**Selection by longitudinal speed of sound among crystals of two elements**

Among 11 crystals of two elements, one with a longitudinal speed of sound of 6.0 km/s, within 0.1 km/s, is sought. The longitudinal speed of sound is calculated for one candidate at a time at the MACE-MPA-0 level with MACE 0.3.16.

Values of the volume per atom from earlier calculations are given below for all candidates.

```
candidate           volume per atom (Å³)
CoRh (NiAs type)                   12.94
CdO (zinc blende)                  17.08
GeB4 (R-3m)                         9.57
Ni5Cu (Cm)                         11.05
Sc4O (Pm-3m)                       19.04
YPb3 (Cu3Au type)                  29.14
Ni3Sn (Cu3Au type)                 12.89
PtP2 (Pa-3)                        15.95
CoRu (P2/m)                        12.50
CuIr (P3m1)                        13.47
VSi2 (P6_422)                      12.62
```

The choice of candidates is guided by earlier results for crystals of two elements, in which those with a larger volume per atom mostly show a lower longitudinal speed of sound. For CoRu, chosen as the starting candidate, the longitudinal speed of sound is found to be 6.4 km/s. A larger volume per atom is sought next because the value is too high, and CuIr, with a volume per atom of 13.47 Å³, gives 4.8 km/s. The result lies below the target, and the next candidate is therefore VSi2, whose volume per atom is smaller at 12.62 Å³. A value of 9.5 km/s is obtained. The result lies above the target, and the next candidate is therefore CoRh, whose volume per atom is larger at 12.94 Å³. A value of 6.0 km/s is obtained. This result is within the tolerance, so this crystal was identified as the one sought.